Finding the strain along [11-20] under uniaxial stress that gives Cu2AuI3 (P3m1) a wanted uniaxial stress

At which strain along [11-20] under uniaxial stress does the uniaxial stress of Cu2AuI3 (P3m1) reach 0.6 GPa, within 0.1 GPa? To answer this, calculations with PBE+D4 in CP2K are run at several settings. In answering it, we can draw only on calculations at -2.4, -1.2, +1.2 and +2.4 %, the settings at which runs are possible.

The first run, at +1.2 %, gives 0.3 GPa.

The result up to this point is too low. It is known that more stretching needs more tensile stress, so the setting has to be shifted accordingly, and with +2.4 % the calculation gives 0.6 GPa.

That is within the tolerance around the target of 0.6 GPa, which brings the search to an end.